Which biaxial strain in its plane gives NiO (single layer) a net spin moment per atom of 0.50 μB, within 0.01 μB? We answer this with LDA calculations in FLEUR. All structures here are relaxed beforehand with PBE. Here the calculation accepts only a few settings, namely -2, -1, 0, +1 and +2 %.

Our first setting is +2 %. It gives 0.54 μB.

Our first choice is the setting at one end of the range, and the result is too high. Only one side is left to search. We continue with +1 %, which gives 0.50 μB. We are now within the tolerance, so no further run is needed. The search takes two runs in total.